The target was a volume per atom of 13.07 Å³, within 0.03 Å³, for ZrO2 (P4_2/mnm), to be reached by choosing the biaxial strain in the (001) plane. The calculations were done with PET-MAD-S 1.6 in UPET 0.3.1. Only 0, +1.2, +2.4 and +3.6 % were available as settings for the runs.

The first calculation was done at 0 % and gave 12.86 Å³.

The last value was too low. The next setting, +1.2 %, was taken from the side indicated by the fact that stretching a crystal usually gives it more volume, and the run gave 13.07 Å³.

This met the target within the tolerance. In all, two runs were made.